Matching a target density within crystals of three elements

A density of 8.0 g/cm³, within 0.4 g/cm³, is sought among 12 crystals of three elements. The density of each candidate is obtained separately from a WC calculation in SIESTA.

For each candidate, the table gives the mean atomic mass, which is known in advance.

```
candidate                  mean atomic mass (u)
LiIn2Pd (Heusler)                         85.75
Sc6FeSb2 (P-62m)                          63.23
SiGe2Sn (Cm)                              73.01
Zr2TiN3 (P-3m1)                           45.39
Zn3TeSe2 (P-3m1)                          80.28
BaPbO3 (cubic perovskite)                 78.51
Ta5WC6 (Cmmm)                             96.72
SrTiO3 (R-3c)                             36.70
AlIn3N4 (R3m)                             53.43
LuAuSn (P6_3mc)                          163.55
K3BrCl2 (Immm)                            44.68
CaCrO4 (I4_1/amd)                         26.01
```

Within crystals of three elements, previous results suggest that a higher mean atomic mass usually comes with a higher density, so the mean atomic mass serves as a guide. First to be calculated is SiGe2Sn, which comes out at 4.8 g/cm³. The value is too low, which points to a higher mean atomic mass. The next choice, Ta5WC6 at 96.72 u, yields 14.8 g/cm³. A linear estimate through the previous two points places the target at a mean atomic mass near 80.60 u. Of the untried candidates, Zn3TeSe2 with 80.28 u lies closest and comes out at 6.8 g/cm³. By a linear estimate from the last two results, the target corresponds to a mean atomic mass near 82.75 u. The closest remaining candidate is LiIn2Pd (85.75 u), which yields 8.0 g/cm³. The result lies within the allowed deviation from the target, and this crystal ends the search.